**Finding the strain along [001] under uniaxial stress that gives Ta2Ni (antifluorite) a wanted transverse strain**

Question: what strain along [001] under uniaxial stress gives Ta2Ni (antifluorite) a transverse strain of 0.39 %, within 0.08 %? Runs at several settings with EAM in LAMMPS answer it. Only the following settings can be run: -1.6, -0.8, +0.8 and +1.6 %.

Run 1 is at -1.6 %. It gives 0.79 %. So far the result is too high. From physics we know that a crystal that is stretched in one direction usually shrinks across it. Following that, the next run is at +0.8 %, which gives -0.41 %. Drawing a straight line through the last two points puts the target near -0.80 %. We run at -0.8 %, the closest setting, and get 0.40 %. The result falls within the tolerance. No further runs are needed.

All runs from this search are collected below in the order they were carried out.

| strain (%) | transverse strain (%) |
|---|---|
| -1.6 | 0.79 |
| 0.8 | -0.41 |
| -0.8 | 0.40 |